Which of the 11 films that contain fluorine has an ionisation energy of 7.6 eV, to within 0.2 eV? The ionisation energy is calculated for one candidate at a time with PBEsol in Quantum ESPRESSO.

Earlier calculations give the following values of band gap for the candidates.

| candidate | crystal structure | film | band gap (eV) |
|---|---|---|---|
| ZrNF(001) | P2_1/c | 7.9 Å | 1.491 |
| Sn2IF3(110) | Cmcm | 4.1 Å | 2.753 |
| CsRbTiF6(11-20) | P3m1 | 6.0 Å | 5.028 |
| Sc3C2F(11-20) | P-3m1 | 6.6 Å | 0.733 |
| SrClF(11-20) | P6_3/mmc | 6.2 Å | 4.782 |
| GaF3(10-10) | R-3c | 5.7 Å | 3.734 |
| Ca2ClF3(010) | – | 7 Å, Cl at the surface | 6.010 |
| CsScF4(100) | I-4m2 | 16.2 Å | 5.562 |
| Sr2NF(001) | – | 13 Å, F at the surface | 1.001 |
| LaAgF4(11-20) | R-3m | 8.3 Å | 2.542 |
| SrF2(111) | fluorite | 6.6 Å | 6.415 |

Among films that contain fluorine, a larger band gap has mostly gone with a higher ionisation energy in earlier results. The search uses this to decide which candidate to try. The calculation for LaAgF4(11-20), the first candidate, yields an ionisation energy of 5.4 eV. The result lies below the target. We therefore move to a larger band gap and try SrClF(11-20) (4.782 eV), which gives 6.2 eV. Since the value is too low, Ca2ClF3(010) is tried next because of its larger band gap of 6.010 eV. Its result is 8.0 eV. A linear estimate from the last two results suggests a band gap of roughly 5.737 eV. The nearest remaining candidate is CsScF4(100), at 5.562 eV, which yields 8.0 eV. Since the value is too high, CsRbTiF6(11-20) is tried next because of its smaller band gap of 5.028 eV. Its result is 7.6 eV. As this falls within the tolerance, the search ends with this crystal after five runs.